Biaxial strain in the (0001) plane required for a target density in Co2Ni3Si10 (R-3m)

Co2Ni3Si10 (R-3m): the biaxial strain in the (0001) plane is sought at which the density equals 4.825 g/cm³ within 0.006 g/cm³. Runs use SevenNet-l3i5 in SevenNet. Runs are available only at -1.6, -0.8, 0, +0.8 and +1.6 %.

The search begins at +1.6 %, with a result of 4.791 g/cm³. The value is too low. Since stretching a crystal usually lowers its density, the next setting is 0 %, which gives 4.853 g/cm³. A straight line through the last two runs reaches the target at about +0.72 %. The nearest available setting, +0.8 %, gives 4.823 g/cm³. This is within tolerance. The search ends.